Which biaxial strain in the (001) plane brings NiPdPt2Si4 (Pm) to the wanted strain normal to the plane

At which biaxial strain in the (001) plane does NiPdPt2Si4 (Pm) reach a strain normal to the plane of -0.7 %, within 0.2 %? I worked this out with PBEsol calculations in GPAW. Keep in mind that the calculations can only be done at -1.5, -0.75, +0.75 and +1.5 %.

I started at -1.5 %, which gave 1.6 %. With the current value too high, and given that a crystal that is stretched in a plane usually gets thinner across it, the sensible next step was +0.75 %. It produced -0.8 %. This lands close enough to the target of -0.7 %, and the search ended after two runs. Interpolating between the runs, exactly -0.7 % would be reached at about +0.656 %.